For WMoSe4 (P-3m1), we look for the biaxial strain in the (0001) plane at which the band gap equals 0.59 eV within a tolerance of 0.02 eV. The answer is found by running PBEsol calculations in GPAW 26.7.0 at several settings. The geometries come from an earlier relaxation with rev-vdW-DF2 and were kept as they were for the present calculations. Because runs are possible only at -1.5, 0, +1.5 and +3 %, any setting outside this list lies beyond what the data set can address.

At 0 %, the starting point, the calculation yields 0.82 eV. The result is too high, but one run cannot show which way the setting should change, so the next calculation is done at -1.5 %. It gives 0.88 eV. Since the previous step led away from the target, the setting is changed the other way, to +3 %, where the value is 0.58 eV. The result falls within the tolerance around the target 0.59 eV, which ended the search after three runs.